Which biaxial strain in the (110) plane gives GaInN2 (P-4m2) the phonon-limited hole mobility at 300 K normal to the strained plane we want

This search looks for the biaxial strain in the (110) plane that gives GaInN2 (P-4m2) a phonon-limited hole mobility at 300 K normal to the strained plane of 411 cm²/(V s), within 20 cm²/(V s). All runs use PBEsol in Quantum ESPRESSO. The mobility also draws on other calculations: HSE06 bands from VASP, and GGA electron–phonon couplings from Quantum ESPRESSO. The available settings are -2, -1, 0, +1 and +2 %, and no others can be run.

At 0 %, the first calculation gives 127 cm²/(V s). That is too low, and from one run we cannot tell which way to go, so the second run is at -1 %. It gives 121 cm²/(V s). Moving the other way, the run at +1 % gives 249 cm²/(V s).

The step helped but did not get us there, so we push on to +2 %, which gives 419 cm²/(V s). This is close enough to 411 cm²/(V s): +2 % gives 419 cm²/(V s). That makes four runs altogether. An interpolation between the runs puts exactly 411 cm²/(V s) at roughly +1.95 %.